The aim of this search is to find which of 10 crystals that contain silicon has a minimum direct gap of 1.689 eV, within 0.100 eV. The minimum direct gap is calculated with LDA in VASP for one candidate at a time. The crystal structures used here had been relaxed beforehand with PBE.

For all candidates the mean atomic mass is available in advance, as shown below.

```
candidate          mean atomic mass (u)
Si3N4 (I-43d)                      20.0
Zr3Si3N8 (R3)                      33.6
TaSi2BiO8 (I-4m2)                  47.8
MgSiO3 (Pnma)                      20.1
Al2SiGeO7 (Cm)                     24.2
SiGeSnO6 (P2)                      35.0
Si4GeSn (Imm2)                     50.6
CaLi2Si2O6 (R-3)                   18.7
MgSiO3 (C2/c)                      20.1
HfSi2O6 (C222)                     36.7
```

Earlier results suggest a useful rule for crystals that contain silicon: where the mean atomic mass is higher, the minimum direct gap is mostly smaller. The search followed this rule in choosing candidates.

The first calculation is made for Zr3Si3N8 and gives 2.330 eV.

This is too high, so a crystal with a higher mean atomic mass is tried next: HfSi2O6, whose mean atomic mass is 36.7 u. It gives 4.938 eV.

For HfSi2O6, the value moved away from the target rather than towards it. The mean atomic mass therefore does not determine the outcome on its own, and the search goes on. Since the result lies above the target, the next candidate should have a higher mean atomic mass. This is Si4GeSn, with 50.6 u, and its calculation gives 0.247 eV.

The last two results define a straight line that reaches the target at a mean atomic mass of about 46.3 u. Of the candidates not yet calculated, TaSi2BiO8 (47.8 u) is closest, and its result is 1.633 eV.

Since this lies within the tolerance, the crystal in question is the one sought, and the search stops after four runs.